Using VASP 6.6.1 and PBEsol, a series of runs was performed on PdRh (P4/mmm) to locate the strain along [110] under uniaxial stress at which its density equals 12.512 g/cm³ within 0.005 g/cm³. Calculations are available only at -3.6, -2.4, -1.2 and 0 %.

The value obtained at -2.4 %, the starting point, is 12.484 g/cm³. So far the value is too low. It is known that stretching a crystal usually lowers its density. The search therefore continues with -3.6 %, and the result is 12.511 g/cm³. As this lies within the tolerance around the target value, 12.512 g/cm³, the search stops here after two runs.